# Control of the density of Sc2AlGaO6 (P-6m2) through the biaxial strain in the (10-10) plane

Calculations with MACE 0.3.16 at the MACE-MPA-0 level were used to find the biaxial strain in the (10-10) plane for which the density of Sc2AlGaO6 (P-6m2) lies within 0.01 g/cm³ of 4.30 g/cm³. I could run the calculations only at the following settings: -1.5, -0.75, 0, +0.75 and +1.5 %.

The starting point was 0 %, where the value came out as 4.27 g/cm³. The last result was too low, and because stretching a crystal usually lowers its density, the following run used −0.75 %. It returned 4.30 g/cm³. This is within the tolerance, so the search ended there after two runs.